### Finding one of the crystals that contain lead with the wanted elastic constant C13

We have been working through 8 crystals that contain lead to find one with an elastic constant C13 of 45.29 GPa, within 2.00 GPa, by calculating the elastic constant C13 of each candidate in turn with MACE-MPA-0 in MACE. The table below lists the formation energy of the candidates, taken from calculations carried out earlier.

| candidate | formation energy (eV/atom) |
|---|---|
| HfNbPb2O6 (P4mm) | -2.393 |
| Hf2SnPb3O9 (P3m1) | -2.341 |
| Sr2Hf3PbO9 (P4/mmm) | -3.252 |
| CaPbO2 (P-6m2) | -1.974 |
| MgPbTeSe (R3m) | -0.737 |
| CaTa3Pb2O9 (P4/mmm) | -2.470 |
| BaPbSO2 (P4/mmm) | -1.396 |
| CuPbO2 (P4/mmm) | -0.860 |

Since earlier work on crystals that contain lead found that a higher formation energy usually accompanies a lower elastic constant C13, the candidates were chosen with this in mind.

We began with HfNbPb2O6 and obtained an elastic constant C13 of 75.21 GPa. Since the value lay above the target, the next candidate was BaPbSO2, which has a higher formation energy of -1.396 eV/atom, and its calculation returned 14.67 GPa. The last two results, joined by a straight line, suggest a formation energy of about -1.900 eV/atom. The nearest remaining candidate is CaPbO2 (-1.974 eV/atom), for which we found 46.14 GPa. This is the crystal that was sought, so the search ended here after three runs.